**Candidates from crystals that contain silver with a target density**

To find which of 12 crystals that contain silver reaches a density of 5.57 g/cm³ within 0.30 g/cm³, the density is calculated for one candidate after another with PET-MAD-S 1.6 in UPET 0.3.1. Known values of mean atomic mass for the candidates:

```
candidate,structure,mean atomic mass (u)
Li2AgSn2,I4_1/amd,71.83
InCu2Ag,P4/mmm,87.45
Li2CuAgF4,P-6m2,32.66
Li2AlAg,Heusler,37.18
BeAg2GeS4,I-4,53.20
AgTe,zinc blende,117.73
AgAuI2,R3m,139.66
Ag2S,Pn-3m,82.60
BaAgBi,P6_3/mmc,151.39
Rb5AgSe3,P-62m,85.79
TlCdAg2,Pmm2,133.13
Ag3Au2,R-3m,143.51
```

Earlier results for crystals that contain silver show that those with a higher mean atomic mass mostly have a higher density. This guides the choice. The search starts with BeAg2GeS4, which gives 4.46 g/cm³. Since the value is below the target, a candidate with a higher mean atomic mass follows: Li2AgSn2, at 71.83 u. Result: 5.69 g/cm³. This is the crystal that was looked for, after two runs.